The goal is a volume per atom of 24.58 Å³ for Ge (P6_3/mmc), within 0.01 Å³. We vary the strain along [11-20] under uniaxial stress and calculate with GFN1-xTB in tblite. Calculations are available only at 0, +1, +2 and +3 %.

We start at +1 %. This gives 24.44 Å³. So far the value is too low. The next setting is +2 %, chosen because stretching a crystal usually gives it more volume. It gives 24.53 Å³. A straight line through the last two runs reaches the target at about +2.6 %. The nearest available setting is +3 %. It gives 24.58 Å³. The result lies within the tolerance. The search ends after three runs.

All runs described above are listed below in order.

| strain (%) | volume per atom (Å³) |
|---|---|
| 1 | 24.44 |
| 2 | 24.53 |
| 3 | 24.58 |